Here we go through 13 films that contain titanium, calculating the minimum direct gap of one at a time with PBE in SIESTA 5.4.2, until one reaches 3.11 eV within 0.10 eV. Earlier calculations give the mean nearest-neighbour distance for every candidate, as listed here.

| candidate | crystal structure | film | mean nearest-neighbour distance (Å) |
|---|---|---|---|
| Zr3Ti2O10(100) | – | 9 Å, Ti at the surface | 1.98 |
| Hf2Ti2SO7(100) | – | 8 Å, S at the surface | 1.95 |
| TiC(110) | zinc blende | 14.9 Å | 2.02 |
| TiS2(001) | Fd-3m | 9.6 Å | 2.34 |
| HfTiO4(100) | P-42_1m | 4.8 Å | 1.87 |
| TiSnSe4(110) | Imma | 5.3 Å | 2.53 |
| TiO2(10-11) | P3_121 | 7.8 Å | 1.82 |
| Ti3S2O4(001) | – | 7 Å, S at the surface | 2.02 |
| Ti3Se2O4(001) | – | 7 Å, Se at the surface | 2.05 |
| ZrTiO4(100) | Pmma | 3.9 Å | 1.91 |
| Hf2Ti2SeO7(100) | – | 8 Å, Se at the surface | 1.96 |
| TiSnS4(110) | Imma | 7.6 Å | 2.42 |
| MgTiNi2Bi2(11-20) | R3m | 4.3 Å | 2.45 |

Earlier work on films that contain titanium shows that their minimum direct gaps mostly fall as their mean nearest-neighbour distances grow, so the mean nearest-neighbour distance of a candidate is a fair guide to its minimum direct gap.

We start with TiC(110), which gives 0.34 eV. That falls short. A crystal with a smaller mean nearest-neighbour distance is next, namely TiO2(10-11) at 1.82 Å, giving 3.47 eV. Linear estimation from the last two results points to a mean nearest-neighbour distance of about 1.84 Å. Next is HfTiO4(100), closest at 1.87 Å, giving 3.60 eV. This goes against the rule of thumb, since HfTiO4(100) moved away from the target. The mean nearest-neighbour distance is clearly not the only factor, and the search goes on. Since the value is too high, we move to Hf2Ti2SeO7(100), which has a larger mean nearest-neighbour distance (1.96 Å). The result is 2.57 eV. A straight line through the last two results puts the target at a mean nearest-neighbour distance of about 1.91 Å. Of the crystals left, ZrTiO4(100) comes nearest, at 1.91 Å, and gives 3.12 eV. This crystal is the one we were looking for.